Which share of Ga replaced by Al gives Ga2O3 (C2/m) a band gap of 3.2 eV? A deviation of up to 0.1 eV is accepted. The band gap is calculated with PBE in GPAW 26.7.0. The geometries come from an earlier relaxation with PBEsol. Calculations can be done for 0, 25, 50, 75 and 100 % and for no other setting.

A first calculation at 25 % gives 2.7 eV. The result lies below the target. Which way to move is not yet clear, so a second run follows at 50 %. It gives 3.4 eV. Result of the search: no setting fits. 3.2 eV sits between the values for the neighbours 25 % and 50 %, and both are too far off. The nearer is 50 %, at 3.4 eV. Joining the two results by a straight line gives about 43 %.